For W2MoSi5Ge (Cm), the biaxial strain in the (100) plane is varied until the volume per atom comes to 13.91 Å³, within 0.04 Å³. The calculations use r2SCAN in VASP. Calculations are limited to 0, +1, +2 and +3 %.

Starting at 0 % gives 13.69 Å³. The search moves to +1 %, because the value is too low and stretching a crystal usually gives it more volume. At +1 % the result is 13.92 Å³. This is within the tolerance, and the search ends after two runs.